### Strain along [001] under uniaxial stress and the mean nearest-neighbour distance of MgO2 (Pa-3): locating a target value

We want the mean nearest-neighbour distance of MgO2 (Pa-3) to be 1.6730 Å, within 0.0008 Å. The question is which strain along [001] under uniaxial stress gives this. Calculations with PBEsol in the unnamed plane-wave code answer it. The allowed settings are -3, -1.5, 0, +1.5 and +3 %. We cannot run a calculation at any other setting.

Start with +3 %. The calculation returns 1.6823 Å.

We have a value that is too high. It is known that stretching a crystal usually moves its atoms apart. This points to +1.5 % as the next setting. That run gives 1.6821 Å.

We moved in the right direction but fell short. We go on to 0 %. The result is 1.6820 Å.

The direction was right. The step was too small. A run at -3 % gives 1.6656 Å.

A straight line through the last two runs reaches the target at about -1.6 %. The nearest setting available is -1.5 %. It gives 1.6735 Å.

This is within the tolerance, so the search ends.